# Search over biaxial strain in the (10-10) plane for a chosen minimum direct gap of Si3N4 (P31c)

Calculations with PBEsol in the unnamed code were used to find at which biaxial strain in the (10-10) plane the minimum direct gap of Si3N4 (P31c) came to 4.500 eV, within 0.009 eV. Calculations could be carried out only at -1.5, -1, -0.5 and 0 %.

The run at 0 % came first and gave 4.614 eV. The value from the first run was too high, and that run had already used a setting at the limit of the range. This left settings on one side only. The run with −0.5 % gave 4.558 eV. From the last two runs, a linear estimate placed the target at roughly −1.02 %. The nearest setting available was −1 %, which gave 4.500 eV. With 4.500 eV at −1 %, the target of 4.500 eV was met after three runs.